## Looking through sheets that contain selenium for a crystal of the right minimum direct gap

We want to find, among 13 sheets that contain selenium, one with a minimum direct gap of 2.77 eV (within 0.06 eV). Each candidate is calculated in turn using rSCAN in GPAW. Here is the mean nearest-neighbour distance for each candidate, taken from earlier calculations:

\begin{tabular}{lr}
\hline
candidate & mean nearest-neighbour distance (Å) \\
\hline
GaSe & 2.45 \\
Ga2SeS & 2.40 \\
PtSeS & 2.44 \\
PbSe & 2.79 \\
Sn2Se3S & 2.65 \\
HfTeSe & 2.74 \\
ZrSeS & 2.61 \\
Hf2Se3S & 2.61 \\
GaInSeS & 2.50 \\
Ge2Se3S & 2.48 \\
In2SeS & 2.58 \\
Bi2Se3 & 2.90 \\
MoSe2 & 2.53 \\
\hline
\end{tabular}

Among sheets that contain selenium, the earlier results show a trend: a larger mean nearest-neighbour distance mostly comes with a smaller minimum direct gap. This tells us where to look.

First up is Ge2Se3S, and its minimum direct gap is 0.42 eV. Too low, so the next choice is Ga2SeS, whose mean nearest-neighbour distance is smaller at 2.40 Å. The result is 2.74 eV. With this result the crystal counts as a match for 2.77 eV, and no further candidates need to be checked.